### Selecting from films that contain lithium by ionisation energy

This section searches 13 films that contain lithium for one with an ionisation energy of 3.7 eV, within 0.2 eV, calculating one candidate at a time with PBE in Quantum ESPRESSO 7.5.

From earlier calculations, the mean nearest-neighbour distance of every candidate is already known, as listed below.

\begin{tabular}{lrrr}
\hline
candidate & crystal structure & film & mean nearest-neighbour distance (Å) \\
\hline
Li2WGeO6(11-20) & R-3 & 7.6 Å & 1.852 \\
Na3Li3Bi2(11-20) & P-6m2 & 7.8 Å & 2.925 \\
Li3Bi(0001) & – & 8 Å, Li at the surface & 2.728 \\
LiTaO3(0001) & R-3 & 14.5 Å & 1.953 \\
Na3Li3Sb2(11-20) & P3m1 & 7.6 Å & 2.928 \\
Li2TaNbO6(11-20) & R-3 & 7.8 Å & 1.904 \\
Li3Sb(0001) & P6\_3/mmc & 12.5 Å & 2.673 \\
Li3PSe2S2(110) & Fmm2 & 11.6 Å & 2.249 \\
LiI(110) & rock salt & 6.4 Å & 2.910 \\
LiBC5(010) & Amm2 & 11.5 Å & 1.528 \\
Li2HfF6(11-20) & P-31m & 7.5 Å & 1.898 \\
LiGeBO4(100) & I-4 & 11.4 Å & 1.584 \\
LiAg3Cl4(100) & C2/m & 6.4 Å & 2.528 \\
\hline
\end{tabular}

Earlier results for films that contain lithium show that those with a larger mean nearest-neighbour distance mostly have a lower ionisation energy. This guides the choice of candidates.

Starting with LiTaO3(0001), the calculation gives 6.7 eV. With the value above the target, LiI(110) is tried next for its larger mean nearest-neighbour distance of 2.910 Å. The result is 5.5 eV. Since the result is too high, the next candidate has a larger mean nearest-neighbour distance. Na3Li3Sb2(11-20), with 2.928 Å, gives 3.3 eV. For Na3Li3Bi2(11-20), chosen for its smaller mean nearest-neighbour distance of 2.925 Å after a result that was too low, the calculation gives 3.7 eV. This is the crystal that was looked for, and the search ends here.